The aim was to find which of 9 crystals of space group Pa-3 had a volume per atom of 20.6 Å³, within 0.4 Å³. The volume per atom was calculated with PBE in VASP 6.6.1, one candidate at a time.

The known values of mean atomic mass for the candidates were:

| candidate | mean atomic mass (u) |
|---|---|
| SnSe2O6 | 41.4 |
| SrTe2 | 114.3 |
| GaSb2 | 104.4 |
| RuO2 | 44.4 |
| PdS2 | 56.8 |
| CdS2 | 58.8 |
| ZnS2 | 43.2 |
| HgS2 | 88.2 |
| PdSb2 | 116.6 |

Since earlier results for crystals of space group Pa-3 had mostly paired a higher mean atomic mass with a larger volume per atom, this relation was used to pick the next candidate.

The first candidate, GaSb2, gave a volume per atom of 27.1 Å³. The value lay above the target. HgS2, with a lower mean atomic mass of 88.2 u, was calculated next and gave 23.3 Å³. Since the value was above the target, the search moved to a lower mean atomic mass with CdS2, at 58.8 u, which gave 21.9 Å³. This was too high, so a crystal with a lower mean atomic mass came next: PdS2, with 56.8 u. It gave 17.6 Å³. After four runs, the search was closed with no crystal found. The guiding rule and the earlier results placed the mean atomic mass of the wanted crystal between 56.8 u and 58.8 u. No candidate left to try lay in this interval. The nearest value obtained was 21.9 Å³, for CdS2.